The band gap of 11 crystals that contain oxygen is to be calculated with LDA in Elk, one candidate at a time, until one meets 2.36 eV within 0.10 eV. All structures had previously been relaxed with HSE06, a different method from the one used for the properties.

The mean atomic mass is already known for every candidate and is listed in the table below.

| candidate | structure | mean atomic mass (u) |
|---|---|---|
| ZrSnO4 | I4_1/a | 45.7 |
| BaO | NiAs type | 76.7 |
| Rb2O | antifluorite | 62.3 |
| MgSiO3 | R-3 | 20.1 |
| LaCuO2 | R-3m | 58.6 |
| ZrSnPb2O6 | P4/mmm | 72.0 |
| NbAlPb2O6 | Fm-3m | 63.0 |
| Ba2ZrSnO6 | Fm-3m | 58.1 |
| Cu2O | Pn-3m | 47.7 |
| La2ScAlO6 | R-3 | 44.6 |
| LaAlO3 | R-3c | 42.8 |

Previous results for crystals that contain oxygen suggest that their band gap mostly falls as the mean atomic mass rises, being smaller where the mean atomic mass is higher. This relation guided which candidates were tried. We begin with Ba2ZrSnO6, which gives 4.09 eV. With the result too high, the search moves to BaO, whose mean atomic mass of 76.7 u is higher, and obtains 2.41 eV. Its value matches the target of 2.36 eV within the tolerance, so this crystal is the one the search was looking for.